**Finding the biaxial strain in the (001) plane at which WMoSe2S2 (Pm) reaches a target band gap**

Which biaxial strain in the (001) plane gives WMoSe2S2 (Pm) a band gap of 0.73 eV, within 0.01 eV? Runs with LDA in FLEUR MaX-R8.1 are carried out until this is settled. Structural relaxation was carried out beforehand, with PBE+D3(BJ). Calculations can be carried out only at the following settings: -4.5, -3, -1.5 and 0 %.

The run at -4.5 % serves as a starting point and gives 0.86 eV. An initial value above the target, obtained at the limit of the range, left settings on only one side to try. Next was -3 %: 0.79 eV. According to a straight line through the last two points, the target lies at roughly -1.7 %. At -1.5 %, the nearest available setting, the value is 0.73 eV. Since this is within the tolerance, the search is complete.